**Adjusting the volume per atom of SiO2 (P4_32_12) by varying the pressure**

The question here is which pressure gives SiO2 (P4_32_12) a volume per atom of 11.4 Å³, to within 0.1 Å³. Calculations with PBEsol, run in GPAW, are used to answer it. We can perform runs at 2.5, 5, 7.5 and 10 GPa, but at no other settings.

At 2.5 GPa, the starting point, the calculation gives 12.8 Å³. Because pressure lowers the volume per atom, a result that is too high tells us which side to search next. The protocol takes 5 GPa and obtains 11.8 Å³. Since the last step fell short, the search continues in the same direction to 7.5 GPa, which gives 11.2 Å³. No available setting meets the target. The neighbouring settings 5 GPa and 7.5 GPa give results on either side of 11.4 Å³, yet both fall outside the tolerance. Of the two, 7.5 GPa comes closest at 11.2 Å³, and linear interpolation places the target at about 6.7 GPa.